## Finding the biaxial strain in the (0001) plane that gives PdTe2 (CdI2 type) the wanted c-axis product of resistivity and mean free path

The question was which biaxial strain in the (0001) plane brings the c-axis product of resistivity and mean free path of PdTe2 (CdI2 type) to 15.4 ×10⁻¹⁶ Ω m², give or take 0.1 ×10⁻¹⁶ Ω m². I answered it with PBEsol runs in the unnamed code. Keep in mind that the settings are limited to 0, +1, +2 and +3 %.

I began with a run at 0 %. It came out at 13.5 ×10⁻¹⁶ Ω m².

The value from the first run was too low, and that run already used an extreme setting. So the search can only go one way. +1 % comes next and gives 14.4 ×10⁻¹⁶ Ω m².

From the last two runs, a linear estimate gives roughly +2.1 %. So I ran +2 %, the nearest setting. That gave 15.2 ×10⁻¹⁶ Ω m².

The last step moved toward the target without reaching it. A run further along, at +3 %, gave 15.4 ×10⁻¹⁶ Ω m².

This lies within the tolerance of the target. The search took four runs.

The table below lists every run in order.

```
strain (%)  c-axis product of resistivity and mean free path (×10⁻¹⁶ Ω m²)
0                                                                     13.5
1                                                                     14.4
2                                                                     15.2
3                                                                     15.4
```